We searched for the biaxial strain in the plane normal to [001] that brings the pressure of WSe2 (2H-MoS2 type) to 1.2 GPa within 0.3 GPa, calculating each setting with PBE+D3(BJ) in the unnamed code. The available runs are restricted to -4.25, -1.83, -1.55 and -0.64 %, and intermediate settings were not computed.

We started at -4.25 %, which gives 7.9 GPa.
It is known that stretching a crystal lowers the pressure in it. As the value so far is too high, the search turned to -1.55 %, where the result was 2.6 GPa.
The last two runs, joined by a straight line, suggest roughly -0.84 %, and the nearest setting we could use, -0.64 %, yields 1.0 GPa.
This lies within the tolerance around the target of 1.2 GPa, so the search ends after three runs.

All of these runs are collected in the following table in the order in which they were carried out.

| strain (%) | pressure (GPa) |
|---|---|
| -4.25 | 7.9 |
| -1.55 | 2.6 |
| -0.64 | 1.0 |